A search over the biaxial strain in the (0001) plane for a target mean nearest-neighbour distance in Sc2AlInO6 (R3)

The aim is a mean nearest-neighbour distance of 1.991 Å for Sc2AlInO6 (R3), within 0.002 Å, by changing the biaxial strain in the (0001) plane. Each setting was calculated with r2SCAN, using VASP. Keep in mind that we can only run the calculations at -2, -1, 0, +1 and +2 %, so the answer has to be one of those settings.

A first run at 0 % gives 1.982 Å. The current result is too low, and stretching a crystal usually moves its atoms apart. Putting those two together, the next setting to try was +2 %. It gave 2.003 Å. A straight line through the last two runs reaches the target at about +0.9 %. The nearest setting available is +1 %, which gives 1.992 Å. That is close enough to 1.991 Å, so no further runs were needed.